The question here is at which shear strain between [100] and [010] the mean nearest-neighbour distance of AuPd2 (Immm) reaches 2.766 Å, within 0.004 Å. We answer it with PET-MAD-S 1.6 calculations in UPET. The available settings are 0, +2.25, +4.5 and +6.75 %, and no others can be run.

We start at 0 % and get 2.796 Å. The first run already used the setting at one end of the range, and the result came out too high. That leaves only the settings on one side, so the next run uses +4.5 %, which gives 2.754 Å.

A straight line through the last two runs reaches the target at about +3.2 %. The nearest available setting is +2.25 %, which gives 2.776 Å. The search ends without a match. The target of 2.766 Å lies between the results for +2.25 % and +4.5 %, which are neighbouring settings, but neither result is within the tolerance. The closest is +2.25 % with 2.776 Å. A straight line between the two results would reach the target at about +3.3 %.